Calculations with PBEsol in GPAW locate the biaxial strain in its plane at which the mean nearest-neighbour distance of NbMoTe2Se2 (single layer) comes to 2.622 Å, accepting a deviation of 0.001 Å. We compute this quantity only at -3, -1.5, 0, +1.5 and +3 %.

We start at −3 % and obtain 2.614 Å. So far the value is too low. The known trend that stretching a crystal usually moves its atoms apart points toward −1.5 %, and the run there produces 2.616 Å. A straight line through the last two runs reaches the target at about +3.0 %. The nearest available setting, +3 %, gives 2.627 Å. The straight line through the two most recent points crosses the target at roughly +1.0 %. Running at +1.5 %, as close as the settings allow, gives 2.622 Å. With this value inside the tolerance around the target of 2.622 Å, the search concludes.

The runs appear below in the sequence in which we performed them.

| strain (%) | mean nearest-neighbour distance (Å) |
|---|---|
| −3 | 2.614 |
| −1.5 | 2.616 |
| 3 | 2.627 |
| 1.5 | 2.622 |